For Ga4TeSe3 (P3m1), we search for the strain along [1-100] under uniaxial stress that gives a minimum direct gap of 0.466 eV, within 0.010 eV, using PBE+D4 as implemented in CP2K. A relaxation with PBE+D3(BJ) provides the crystal structures used here. We compute this quantity only at -1.5, -0.75, 0, +0.75 and +1.5 %.

At 0 %, the calculation yields 0.408 eV. Being too low, this result needs a second run to indicate the direction. At -1.5 %, we obtain 0.511 eV. Drawing a straight line through the two latest results places the target at about -0.84 %. At the nearest setting, -0.75 %, we find 0.469 eV. This run satisfies the tolerance and completes the search.